Using PBEsol in VASP 6.6.1, we look for the share of Zr replaced by Al at which ZrRu (CsCl type) reaches a mean nearest-neighbour distance of 2.58 Å, allowing a deviation of 0.01 Å. Runs exist for 0, 33.3, 66.7 and 100 % and for no other settings, so the question has to be answered on this grid.

Our first run is at 0 %. It gives 2.80 Å.

Since the first run, made at the end of the range, gave a value that was too high, every setting that could lower it lies on the same side. We take 66.7 % next and find 2.60 Å.

The last step went the right way but not far enough, so the next run is at 100 %, further on. It gives 2.58 Å.

This agrees with the target within the tolerance, which concludes the search.

All of the runs discussed so far are collected in the following table in the order they were carried out.

| share replaced (%) | mean nearest-neighbour distance (Å) |
|---|---|
| 0 | 2.80 |
| 66.7 | 2.60 |
| 100 | 2.58 |